# Finding the share of Se replaced by Te that gives W3MoSe4S4 (Pm) a chosen lattice parameter a

At which share of Se replaced by Te does the lattice parameter a of W3MoSe4S4 (Pm) reach 5.826 Å, within 0.010 Å? Calculations with rev-vdW-DF2 in CP2K answer this. A run can be set up at 0, 25, 50, 75 and 100 %, but not at any other setting.

The first setting is 50 %, and it gives 5.703 Å. The result is too low, but a single run does not show the direction. The next run, at 25 %, gives 5.661 Å. The last step took the value further from the target. The next run is at 75 %, on the other side, and gives 5.750 Å. The change was in the right direction but too small. Continuing to 100 % gives 5.828 Å. This is within the tolerance, and the search ends after four runs. By interpolation, the setting for exactly 5.826 Å is about 99.4 %.

The runs above are gathered in one table, in the order of calculation.

```
share replaced (%)  a (Å)
50                  5.703
25                  5.661
75                  5.750
100                 5.828
```